KZnP (P6_3/mmc): adjusting biaxial strain in the (0001) plane to obtain a required mean nearest-neighbour distance

The aim is to find the biaxial strain in the (0001) plane at which KZnP (P6_3/mmc) attains a mean nearest-neighbour distance of 2.72 Å (tolerance 0.01 Å). Calculations with PET-OMat-S+D3(BJ) in UPET 0.3.1 are used to answer this. Results can be obtained at -1, 0, +1 and +2 %. Intermediate or additional settings are not available.

The first run, at 0 %, gives 2.70 Å. At this stage the result is too low. It is known that stretching a crystal usually moves its atoms apart. The search therefore moves to +2 %, where the value is 2.74 Å. A linear estimate from the last two results places the target near +1.0 %. At +1 %, the closest setting available, the value is 2.72 Å. The target is thereby reached within the tolerance, which ends the search after a total of three runs.